Search over biaxial strain in the (0001) plane for a prescribed mean nearest-neighbour distance of Zn2BeSeS2 (P3m1)

At which biaxial strain in the (0001) plane does the mean nearest-neighbour distance of Zn2BeSeS2 (P3m1) come to 2.235 Å within 0.002 Å? This was determined from a series of PBEsol calculations performed with VASP. Runs are available at -1.5, 0, +1.5 and +3 % and at no other settings.

Starting at 0 %, we obtain 2.231 Å. Because stretching a crystal usually moves its atoms apart, a result that is too low points towards +3 %. The calculation at that setting gives 2.251 Å. As the target falls between the results for 0 % and +3 %, the next run was placed at +1.5 %. The value obtained is 2.241 Å. No available setting meets the tolerance. The target, 2.235 Å, lies between the results for the neighbouring settings 0 % and +1.5 %, of which 0 % comes closer, at 2.231 Å. Interpolating linearly between them places the target at approximately +0.6 %.

For completeness, the calculations are collected in the following table in chronological order.

| strain (%) | mean nearest-neighbour distance (Å) |
|---|---|
| 0 | 2.231 |
| 3 | 2.251 |
| 1.5 | 2.241 |